For NbMoS4 (single layer), we vary the biaxial strain in its plane until the work function matches 5.964 eV within 0.004 eV. All runs use PBE in VASP 6.6.1. The available settings are limited to -2, -1, 0, +1 and +2 %.

We start at 0 % and obtain 6.005 eV. The result lies above the target, so we probe -2 % to see which way the value moves. This run gives 5.963 eV. This value is within the tolerance, which ends the search. Between the runs, exactly 5.964 eV corresponds to roughly -1.95 %.